Among 8 crystals of space group Fm-3m that contain antimony, I look for one whose volume per atom is 12.0 Å³ within 1.0 Å³. Each candidate gets its own PET-OMat-S calculation in UPET. The table below lists the mean atomic mass of each candidate, which is already known.

| candidate | mean atomic mass (u) |
|---|---|
| K3SbBr6 | 71.8 |
| Tl3SbCl6 | 94.8 |
| Ni7Sb | 66.6 |
| AlFe6SbN2 | 51.2 |
| Pt7Sb | 185.9 |
| Bi3Sb | 187.2 |
| ScPb2SbO6 | 67.7 |
| Pd7Sb | 108.3 |

For crystals of space group Fm-3m that contain antimony, earlier results link a higher mean atomic mass to a larger volume per atom in most cases. I pick candidates with this in mind.

The search begins with K3SbBr6. Its volume per atom is 41.8 Å³.

The result is above the target. Next is AlFe6SbN2, with a lower mean atomic mass of 51.2 u, which gives 10.9 Å³.

The straight line through the last two results crosses the target at a mean atomic mass near 51.9 u. The nearest candidate still open is Ni7Sb, with 66.6 u, and its result is 11.8 Å³.

This crystal meets the target, and I end the search.